We look for a surface energy of 0.294 J/m², within 0.020 J/m², among 17 films with (110) faces that contain selenium. One crystal is calculated at a time. The method is PET-MAD-S 1.6, and the program is UPET 0.3.1.

The following values of the mean nearest-neighbour distance were calculated earlier. There is one per candidate.

```
candidate       crystal structure    film  mean nearest-neighbour distance (Å)
In2Se3(110)                  Imm2  11.6 Å                                 2.54
ZnSe2(110)                   Pa-3   4.5 Å                                 2.39
Pb5Te4Se(110)              I4/mmm   6.4 Å                                 2.94
ZnBeSe2(110)                I-42d   5.8 Å                                 2.23
HgSe(110)             zinc blende   4.4 Å                                 2.59
CuSe2(110)                   Pnnm   7.9 Å                                 2.39
MgSe(110)               rock salt   7.8 Å                                 2.57
BeSe(110)             zinc blende   5.4 Å                                 2.17
PdSe2(110)                   Pa-3   6.6 Å                                 2.40
AlAgSe2(110)                I-42d  10.7 Å                                 2.42
Cd2TeSe(110)               Pmn2_1   8.0 Å                                 2.60
GaAgSe2(110)                I-42d   6.3 Å                                 2.41
HfTiSe4(110)             I4_1/amd  12.5 Å                                 2.44
Pb4TeSe2S(110)               P4mm   6.1 Å                                 2.78
GaCuSe2(110)                I-42d   5.9 Å                                 2.36
AgSe(110)             zinc blende  10.3 Å                                 2.53
ZrSnSe4(110)                 Imma   8.2 Å                                 2.58
```

Candidates are chosen with one trend in mind. In earlier results for films with (110) faces that contain selenium, those with a larger mean nearest-neighbour distance mostly show a lower surface energy. First, Pb4TeSe2S(110) is calculated. It gives 0.127 J/m². This is too low. So a crystal with a smaller mean nearest-neighbour distance is next: HgSe(110), with 2.59 Å. It gives 0.181 J/m². The linear estimate for the mean nearest-neighbour distance is about 2.19 Å. Of the remaining crystals, BeSe(110) is closest, at 2.17 Å. The value is 0.585 J/m². From a straight line through the last two results, the mean nearest-neighbour distance should be about 2.47 Å. HfTiSe4(110), with 2.44 Å, is the nearest one left. It gives 0.287 J/m². The search is complete after four runs. This crystal meets the target.